Our target is a strain normal to the plane of 1.4 % for Cs2SnCl6 (Fm-3m), within 0.1 %. We vary the biaxial strain in the (001) plane and calculate each setting with r2SCAN in VASP. At present the workflow accepts just the settings -1.5, -0.75, +0.75 and +1.5 %.

The first result is −1.4 %, at +1.5 %. The result so far is too low. Since a crystal that is stretched in a plane usually gets thinner across it, the search moves to −0.75 %, which gives 0.7 %. The last two runs define a straight line that meets the target at roughly −1.50 %. We take −1.5 %, the nearest available setting, and obtain 1.4 %. The value is close enough to 1.4 %, so no further runs follow.